### Screening germanium-doped crystals for a target substitution energy

Among 9 germanium-doped crystals, I am looking for one with a substitution energy of 4.78 eV, within 0.08 eV. I calculate the substitution energy one candidate at a time with PET-OMat-S in UPET 0.3.1.

Earlier calculations already provide the change in volume per atom of each candidate. I list these values here.

```
candidate  crystal structure                      defect  change in volume (%)
Al3SbAs2               I-4m2  Ge-doped, cell of 30 atoms                 −1.34
Cr3Si                  Pm-3n  Ge-doped, cell of 32 atoms                  0.57
LaIrSi3                 I4mm  Ge-doped, cell of 25 atoms                  0.75
Co4NiSi10               R-3m  Ge-doped, cell of 45 atoms                  0.59
CoNi2Si6               P-3m1  Ge-doped, cell of 36 atoms                  0.87
Al4GaP5                  I-4  Ge-doped, cell of 30 atoms                  1.37
LaMg4Si3              P4/mmm  Ge-doped, cell of 32 atoms                  0.28
B2PN                     R3m  Ge-doped, cell of 52 atoms                  2.90
Cu2Sb                 P4/nmm  Ge-doped, cell of 24 atoms                 −1.78
```

Earlier results for germanium-doped crystals indicate that the substitution energy tends to be higher when the change in volume per atom is larger, so I chose candidates with this in mind.

The first candidate is Ge-doped CoNi2Si6, with a substitution energy of 0.62 eV.

Since the result is too low, I moved to Ge-doped B2PN, whose change in volume per atom is larger at 2.90 %. The result is 4.81 eV.

With this result, I have found the crystal I was looking for, after two runs.